**Finding the strain along [001] under uniaxial stress that sets the density of SnSb (rock salt)**

At which strain along [001] under uniaxial stress does the density of SnSb (rock salt) reach 7.18 g/cm³, within 0.01 g/cm³? LDA calculations in SIESTA are used to find out. Runs are available only at -1, -0.5, 0, +0.5 and +1 %.

The first run, at 0 %, gives 7.12 g/cm³. The result so far is too low. Since stretching a crystal usually lowers its density, the next run uses -1 %, which gives 7.18 g/cm³. This is within the tolerance, and the search ends.